## The volume per atom of Ni2Pd2Si3Ge (Pm) as a function of biaxial strain in the (010) plane

We searched for the biaxial strain in the (010) plane that brings the volume per atom of Ni2Pd2Si3Ge (Pm) to 13.88 Å³ within 0.01 Å³, calculating each setting with PBEsol in CP2K. The available runs are restricted to -0.75, 0, +0.75 and +1.5 %, and intermediate settings were not computed.

The search began at 0 %, where the value is 13.79 Å³.

The value so far is too low, and since stretching a crystal usually gives it more volume, the next run moved to +1.5 %, which gave 13.88 Å³. With this the target of 13.88 Å³ is met within the tolerance, and the search is complete.